**Which of the crystals that contain gallium has the wanted estimated Vickers hardness**

Using PBEsol in VASP 6.6.1, candidates from 10 crystals that contain gallium are calculated one after the other until one has an estimated Vickers hardness within 0.20 GPa of 8.45 GPa.

Earlier calculations already give the bulk modulus of every candidate, listed below.

| candidate | structure | bulk modulus (GPa) |
|---|---|---|
| AlGa2AsP2 | Cm | 80 |
| AlGa2N3 | I-4m2 | 193 |
| GaIn3Sb2P2 | Amm2 | 54 |
| GaIn5P6 | P3m1 | 68 |
| AlGa2In3P6 | Pm | 75 |
| AlGaSbAs | I2_12_12_1 | 61 |
| Al3Ga3AsP5 | P3m1 | 83 |
| Al3GaSb4 | Pm | 53 |
| AlGa3P4 | R3m | 86 |
| AlGa2SbP2 | I-4m2 | 72 |

Guiding the choice: in earlier results for crystals that contain gallium, those with a higher bulk modulus mostly had a higher estimated Vickers hardness.

Starting with Al3Ga3AsP5, the result is 7.01 GPa. Too low. Next is AlGa3P4, which has a higher bulk modulus (86 GPa), giving 7.75 GPa. With the value too low, AlGa2N3 comes next for its higher bulk modulus of 193 GPa, and it gives 16.62 GPa. Result of this search: none. From the three runs and the rule that steered them, the wanted crystal should have a bulk modulus of at least 86 GPa and at most 193 GPa. Checking the untried candidates turned up none in that range. Of the results obtained, the closest was AlGa3P4's, 7.75 GPa.